Targeting a given change in volume per atom within point defects in crystals that contain selenium

Among 15 point defects in crystals that contain selenium, a crystal with a change in volume per atom of −0.988 %, within 0.100 %, was sought. The change in volume per atom was calculated for one candidate at a time with PBE+D3(BJ) in GPAW.

The distance to the site's neighbours of each candidate, taken from earlier calculations, is listed below.

| candidate | crystal structure | defect | mean distance to neighbours (Å) |
|---|---|---|---|
| NbWSe2S2 | P3m1 | V-doped, cell of 24 atoms | 2.4405 |
| GaInSe2 | R3m | 14.3% Pb, +2% biaxial strain in the (0001) plane | 2.8724 |
| GaSe | P-6m2 | Cd-doped, cell of 32 atoms | 2.5878 |
| Ta2Se | P4/nmm | Te-doped, cell of 24 atoms | 2.8686 |
| GaInSeS | P-6m2 | Hg-doped, cell of 32 atoms | 2.7062 |
| WSeS | R3m | Te-doped, cell of 36 atoms | 2.6917 |
| Sn2Se3S | P3m1 | Sb-doped, cell of 24 atoms | 2.7564 |
| ZrWSe2S2 | P3m1 | 25% Cl | 2.6109 |
| Mo2Se3S | P3m1 | Re-doped, cell of 24 atoms | 2.5148 |
| Ga4TeSeS2 | P3m1 | Sn-doped, cell of 32 atoms | 2.5683 |
| In2SeS | P6_3mc | Ga-doped, cell of 32 atoms | 2.5293 |
| Al4TeSeS2 | P3m1 | As-doped, +1.5% biaxial strain in the (0001) plane, cell of 32 atoms | 2.4293 |
| Ga2In2Se3S | P3m1 | Hg-doped, cell of 32 atoms | 2.6321 |
| ZrTiTe2Se2 | Pm | Cl-doped, cell of 24 atoms | 2.6113 |
| W4SeS7 | Pm | 7.14% P | 2.4208 |

The choice of candidates relied on earlier results for point defects in crystals that contain selenium, in which the change in volume per atom is mostly larger where the distance to the site's neighbours is larger.

Starting with GaInSe2 with 14.3% Pb, the change in volume per atom comes out as 1.404 %. This is above the target, so a crystal with a smaller distance to the site's neighbours was chosen next: Cd-doped GaSe, whose distance to the site's neighbours is 2.5878 Å. It gives 0.148 %. Too high. Moving to a smaller distance to the site's neighbours, the next candidate is V-doped NbWSe2S2 (2.4405 Å), which yields −0.196 %. The result is too high. The next candidate, W4SeS7 with 7.14% P, has a smaller distance to the site's neighbours (2.4208 Å) and gives −0.923 %. The result matches the target of −0.988 % within the tolerance, so this is the crystal sought.